To answer at which biaxial strain in the (001) plane the band gap of SrSnO3 (Imma) reaches 1.723 eV within 0.020 eV, runs with PBE in VASP 6.6.1 are carried out. Within this work, runs are possible at -1.5, -0.75, 0, +0.75 and +1.5 % and at no other settings.

Starting at 0 %, the calculation gives 1.587 eV. One run does not reveal in which direction a higher value lies, so a second run is made at +1.5 %. The result is 1.412 eV.

Drawing a straight line through the last two results puts the target at about -1.17 %, so the next run is at -1.5 %, the nearest setting available. It gives 1.728 eV. The tolerance is satisfied at this point, which concludes the search.